Finding the thickness of a hydrogen-capped film with (11-20) faces that gives SiC (wurtzite) a chosen minimum direct gap

Let's find the thickness of a hydrogen-capped film with (11-20) faces at which the minimum direct gap of SiC (wurtzite) hits 2.63 eV, within 0.02 eV. We use GPAW 26.7.0 with PBEsol for each run. Keep in mind that runs are possible only at 6.2, 7.7, 9.2 and 10.8 Å, and at no other setting.

The first run is at 7.7 Å, and it gives 2.89 eV.

The value is above the target, and one point doesn't show us the direction. A second run at 6.2 Å gives 3.26 eV.

Wrong direction. We turn around and try 10.8 Å, which gives 2.63 eV.

That is within the tolerance, and the search stops after three runs.